Out of 13 crystals of the Cu3Au type, the goal is one with a minimum optical phonon frequency of 98.60 cm⁻¹, within 4.00 cm⁻¹. Candidates are calculated one after another with r2SCAN in VASP.

Earlier calculations give the following volumes per atom for the candidates:

| candidate | volume per atom (Å³) |
|---|---|
| YSn3 | 25.86 |
| Ni3Ge | 11.06 |
| HgPt3 | 16.48 |
| Cu3Pt | 12.54 |
| TaMo3 | 16.59 |
| YIn3 | 24.61 |
| AgPt3 | 15.67 |
| YGa3 | 19.16 |
| Fe3Si | 11.62 |
| ThRh3 | 17.31 |
| TaCo3 | 11.69 |
| Ag3Au | 17.34 |
| Ag3Hg | 18.37 |

Among crystals of the Cu3Au type, a larger volume per atom has mostly gone together with a lower minimum optical phonon frequency in earlier results, and we can use that to pick candidates.

1. For Cu3Pt, the first one tried, the minimum optical phonon frequency is 141.69 cm⁻¹.
2. Too high. A larger volume per atom should help, so HgPt3 is next, with a volume per atom of 16.48 Å³, and it gives 95.51 cm⁻¹.

So this crystal is the one, found after two runs.